# The effective electron mass across crystals that contain fluorine and how to locate a target value

Here we search 8 crystals that contain fluorine for an effective electron mass of 0.68 mₑ within 0.05 mₑ. We run SCAN calculations in GPAW, one candidate after the other. Before these calculations, the structures had been relaxed with r2SCAN, which is not the method used for the values here. The table below lists the minimum direct gap of each candidate, taken from earlier calculations.

```
candidate  minimum direct gap (eV)
Na3ScF6                        6.5
Rb2NaRhF6                      2.7
NaTl2RhF6                      2.4
Na3InF6                        5.6
Cs2SnF6                        6.6
K2NaRhF6                       2.7
Na3AlF6                        7.0
Na3GaF6                        6.4
```

The search is guided by a trend seen in earlier results for crystals that contain fluorine, where a larger minimum direct gap mostly goes with a smaller effective electron mass. We start with NaTl2RhF6. Its effective electron mass is 0.91 mₑ. Too high. We therefore choose Rb2NaRhF6, with a larger minimum direct gap of 2.7 eV, and obtain 1.99 mₑ. With Rb2NaRhF6, the result moved away from the target although the minimum direct gap pointed the other way. We take this into account and go on. Since we are above the target, we move to a larger minimum direct gap. The candidate is Na3AlF6 (7.0 eV), and it gives 0.58 mₑ. From the last two results, a straight line suggests a minimum direct gap of roughly 6.7 eV. Among the candidates still open, Cs2SnF6 is closest with 6.6 eV. It gives 0.69 mₑ. This result agrees with 0.68 mₑ within the tolerance, and the search ends with this crystal after four runs.